Screening crystals that contain scandium for a target band gap

Which of 13 crystals that contain scandium has a band gap of 3.8 eV, to within 0.2 eV? To answer this, the band gap is calculated for one candidate at a time, with LAK in VASP. The geometries were not relaxed with the method used here but beforehand with PBEsol.

The mean atomic mass of each candidate is known already. The values are these:

```
candidate,structure,mean atomic mass (u)
Sc2CuSnN4,P-6m2,41
YSc3GaInN6,Cm,41
ScAlN2,R3m,25
ScAlN2,P3m1,25
Sc3Ga2InN6,Cm,39
ScTaPb2O6,Fm-3m,74
ScAu2,I4/mmm,146
ScAlMgO4,R3m,23
ScAl2F9,P4/mmm,22
LuScTaNbO8,P2,52
ScTaSbP,P-6m2,95
ScNbO4,Pmn2_1,34
LaScNiO4,I4mm,44
```

Within crystals that contain scandium, earlier calculations suggest that a higher mean atomic mass usually comes with a smaller band gap. That tendency guides which candidate is tried next.

1. The search begins with LaScNiO4, for which the calculation gives 0.0 eV.
2. Since the value falls short of the target, the next candidate should have a lower mean atomic mass. This is ScAl2F9, at 22 u, which yields 6.8 eV.
3. Assuming a straight line through the last two results gives an estimated mean atomic mass of 32 u. Of the candidates still open, ScNbO4, with 34 u, is closest. It gives 3.1 eV.
4. As the result lies below the target, the next choice is ScAlN2 (R3m), with a lower mean atomic mass of 25 u. It gives 3.7 eV.

This crystal is therefore the one we were looking for, and no further candidates need checking.